The aim was to find which of 14 crystals that contain tin had a density of 5.53 g/cm³, within 0.30 g/cm³. The density was calculated for one candidate at a time with PBEsol in GPAW 26.7.0.

The following table lists the mean atomic mass of each candidate, which was known before any calculation.

```
candidate	structure	mean atomic mass (u)
Si7Sn	Pmm2	39.4
Cd4Ge3SnAs8	C2	86.6
SiSnPbC	P3m1	91.5
Sr2HfSnO6	Fm-3m	56.8
Zn2SnO3	I-4m2	49.6
Au2SnBi	P-6m2	180.4
Cs2GeSnI6	Fm-3m	121.9
K2SnCl6	P2_1/c	45.5
Sn2Pb3Te3Se2	Imm2	140.0
GeSnO3	Amm2	47.9
TiGeSn2O8	R3m	40.5
Si7Sn5	Cm	65.8
Co2PtSnO4	C2/m	62.0
Co2Cu3AuSn6	P312	101.5
```

Earlier results for crystals that contain tin showed that those with a higher mean atomic mass mostly had a higher density. This guided the choice of candidates.

First, Si7Sn was calculated, giving 3.03 g/cm³. This was too low, so a crystal with a higher mean atomic mass came next: Cd4Ge3SnAs8, with a mean atomic mass of 86.6 u. It gave 5.59 g/cm³. The search ended here, since this crystal was the one being looked for.